Calculations with r2SCAN, carried out in the unnamed plane-wave code for one candidate after another, are used to find which of 11 crystals that contain niobium has a formation energy of -0.529 eV/atom within 0.070 eV/atom.

Already available for all candidates is the mean atomic mass, listed in the following table.

| candidate | structure | mean atomic mass (u) |
|---|---|---|
| Nb3WO8 | Cmmm | 49.2 |
| NbAsO4 | P-1 | 38.6 |
| NbWMo2 | F-43m | 117.2 |
| Ti2Nb3N5 | R-3m | 44.4 |
| NbRe3Te4S4 | R3m | 107.5 |
| Nb3MoN4 | Pmm2 | 53.8 |
| NbRh3 | Cu3Au type | 100.4 |
| TaNb3C4 | R-3m | 63.5 |
| Ti6TaNb5Al12 | I4mm | 52.4 |
| Nb3AsP2 | C2 | 69.3 |
| ZrTiNbN3 | P3m1 | 45.7 |

In the search that follows, one guide is the trend seen earlier for crystals that contain niobium: where the mean atomic mass is higher, the formation energy is mostly higher as well. We begin with Ti2Nb3N5, which gives -1.459 eV/atom. This is too low, so a crystal with a higher mean atomic mass comes next: Nb3AsP2, with 69.3 u. It gives -0.997 eV/atom. Fitting a straight line to the last two results gives about 94.5 u as the mean atomic mass for the target. With 100.4 u, NbRh3 is the nearest candidate left, and it comes out at -0.575 eV/atom. That matches the target of -0.529 eV/atom within the tolerance, so this is the crystal that was looked for.